We have 12 crystals that contain rubidium. We want one whose bulk modulus is 130.8 GPa, give or take 3.0 GPa. Candidates are calculated one by one with LDA in CP2K.

From earlier calculations we have the volume per atom of all candidates. The table lists them.

| candidate | structure | volume per atom (Å³) |
|---|---|---|
| RbBiO3 | cubic perovskite | 15.314 |
| RbKSn2O3 | R-3m | 20.988 |
| RbKAlAgF6 | F-43m | 14.115 |
| CsRbSnI6 | F-43m | 40.325 |
| CsRbAgSbCl6 | F-43m | 28.138 |
| Rb2BiAsO6 | Fm-3m | 13.554 |
| Rb2SnI6 | Fm-3m | 39.977 |
| RbAsO3 | cubic perovskite | 11.496 |
| Rb2Te | antifluorite | 47.818 |
| RbKTe | half-Heusler | 45.078 |
| RbCdBr3 | cubic perovskite | 31.523 |
| RbBi2 | cubic Laves | 35.286 |

Among crystals that contain rubidium, a larger volume per atom mostly goes with a lower bulk modulus. We use this to choose the next candidate.

We begin with Rb2Te. It gives 14.5 GPa. That is too low. So we pick a crystal with a smaller volume per atom: RbAsO3, whose volume per atom is 11.496 Å³. It gives 130.6 GPa. That is the crystal we wanted. It took two runs.